# Finding the share of Ca replaced by Zn that gives CaTe (NiAs type) a set lattice parameter a

Search over share of Ca replaced by Zn for CaTe (NiAs type): the lattice parameter a should come to 4.30 Å within 0.02 Å. Calculations: r2SCAN, the unnamed code. Runs are limited to 0, 33.3, 50, 83.3 and 100 %.

Starting at 83.3 %, the result is 4.13 Å. This is too low, but one point gives no direction. Trying 50 %, which gives 4.31 Å. This is within the tolerance, so the search ends. An interpolation between runs gives about 51.8 % for exactly 4.30 Å.